Searching crystals that contain bismuth for a chosen volume per atom

Among 12 crystals that contain bismuth, find one with a volume per atom of 13.172 Å³ to within 0.900 Å³. Each candidate needs its own MACE-MPA-0 calculation in MACE.

The mean atomic mass of each candidate is known in advance. Here it is.

```
candidate    structure  mean atomic mass (u)
Bi3SbTe3Se3         Cm                   137
KSn2BiO6        P4/mmm                    58
AuRhBi4           I422                   189
Ba3Ca2Bi3        P-4m2                   140
SrBiNO2         I4/mcm                    69
Bi2Sb2Te5Se         Cm                   138
Sr2TaBiO6       P2_1/c                    66
SnBi2Te4         I-4m2                   150
GdBi         rock salt                   183
NaHf2BiO6        I-42m                    68
Mg3BiSb           P3m1                    81
Cd2Ag3BiO6        C2/m                    71
```

In crystals that contain bismuth, mean atomic mass and volume per atom mostly move together. Those with a higher mean atomic mass tend to have a larger volume per atom. We choose with this in mind. First up is GdBi, with a result of 32.756 Å³. Too high. The next candidate should have a lower mean atomic mass. We take Mg3BiSb (81 u), which gives 27.988 Å³. A lower mean atomic mass should bring the value down. So we try KSn2BiO6, at 58 u. The result is 13.718 Å³. This is the crystal we were looking for.